**Search over biaxial strain in the (0001) plane for a target strain normal to the plane in Al2S3 (R-3c)**

At which biaxial strain in the (0001) plane does the strain normal to the plane of Al2S3 (R-3c) come to −0.962 %, to within 0.200 %? Calculations with PET-MAD-S 1.6 in UPET 0.3.1 are used to answer this. Calculations are available only at the following settings: -3, -1.5, +1.5 and +3 %.

At −3 %, the initial calculation yields 2.035 %. So far the result is too high. It is known that a crystal that is stretched in a plane usually gets thinner across it. The search therefore moves to −1.5 %, which yields 1.002 %.

Linear estimation from the two latest results suggests a setting of about +1.4 %. The nearest one available, +1.5 %, returns −0.937 %. With this result inside the tolerance, the search is complete after three runs.